The task is to set the biaxial strain in the (001) plane so that the density of Ba2CaAs2 (Cmc2_1) is 4.32 g/cm³, give or take 0.01 g/cm³. We use PBEsol calculations in the unnamed plane-wave code. The runs are limited to 0, +1.2, +2.4 and +3.6 %.

The first run is at 0 %. It gives 4.45 g/cm³. It is known that stretching a crystal usually lowers its density. The current value is too high, so the next setting was +2.4 %. This run gave 4.37 g/cm³.

The last two runs give a linear estimate of about +3.9 %. The nearest available setting is +3.6 %. It gives 4.33 g/cm³. This is within the tolerance, and the search is finished.